Selecting a crystal with a target density from crystals that contain aluminium

To identify a crystal with a density of 11.182 g/cm³ (tolerance 0.300 g/cm³) among 12 crystals that contain aluminium, PBE calculations were run in GPAW for one candidate at a time. The search was guided by the known mean atomic mass of each candidate, given in the table below.

| candidate | structure | mean atomic mass (u) |
|---|---|---|
| Al2SbAs | Pca2_1 | 63 |
| AlIn3Sb4 | Pm | 107 |
| Hf4AlGa | P4/mcc | 135 |
| NaAlAsI | Fmmm | 63 |
| YScAlN3 | P3m1 | 34 |
| Al4CoCu | R-3m | 38 |
| Zn3AlPt3Pb | Amm2 | 127 |
| GaAlN2 | Pmn2_1 | 31 |
| Na2Al2SiPb | P4mm | 56 |
| AlBP2 | P3m1 | 25 |
| AlGaBi2 | P4/mmm | 129 |
| Al13CdCo2 | Amm2 | 36 |

Earlier results for crystals that contain aluminium showed that those with a higher mean atomic mass mostly had a higher density. This guided the choice of candidates.

A first calculation for Al13CdCo2 yielded a density of 3.639 g/cm³. The value was below the target. A crystal with a higher mean atomic mass, AlGaBi2 at 129 u, was calculated next and yielded 8.264 g/cm³. The result was too low, so a crystal with a higher mean atomic mass was chosen next: Hf4AlGa, with a mean atomic mass of 135 u. It gave 11.083 g/cm³. This matched the target of 11.182 g/cm³ within the tolerance, so this crystal was the one being looked for.